**Target in-plane stress of ScGaN2 (P3m1): search over the biaxial strain in the (11-20) plane**

The aim is to find the biaxial strain in the (11-20) plane at which the in-plane stress of ScGaN2 (P3m1) reaches 2.153 GPa within 0.500 GPa. Each run uses PET-OMAD-S in UPET 0.3.1. Only the settings -2, -1, +1 and +2 % are available for calculation.

A first calculation at +2 % gives 4.972 GPa. The last result was too high. The relevant physical fact is that more stretching needs more tensile stress. Accordingly, -1 % was chosen next. This run gave -2.282 GPa. A linear estimate gives about +0.8 %. The nearest setting that can be used is +1 %. It gives 2.476 GPa. The deviation from 2.153 GPa is within the tolerance. In total, the search took three runs.

The table below lists all runs described above in the order in which they were made.

| strain (%) | in-plane stress (GPa) |
|---|---|
| 2 | 4.972 |
| -1 | -2.282 |
| 1 | 2.476 |